## Search over strain along [001] under uniaxial stress for a chosen minimum direct gap in Si5SnC6 (Cm)

Search over the strain along [001] under uniaxial stress for Si5SnC6 (Cm), target minimum direct gap 3.05 eV, tolerance 0.01 eV. Method GFN1-xTB, program tblite 0.8.0. The calculations can be done at -0.75, 0, +0.75 and +1.5 % and at no other settings.

First run at +1.5 %: 2.81 eV. The starting setting was the end of the available range, and its value was too low. The search can move in one direction only. Next: 0 %, giving 2.97 eV. From a linear estimate through the last two points, the target lies at about −0.75 %. The nearest setting available is −0.75 %, which gives 3.05 eV. That meets the target 3.05 eV within tolerance. Search stopped after three runs.

Below is a list of each run from first to last.

| strain (%) | minimum direct gap (eV) |
|---|---|
| 1.5 | 2.81 |
| 0 | 2.97 |
| −0.75 | 3.05 |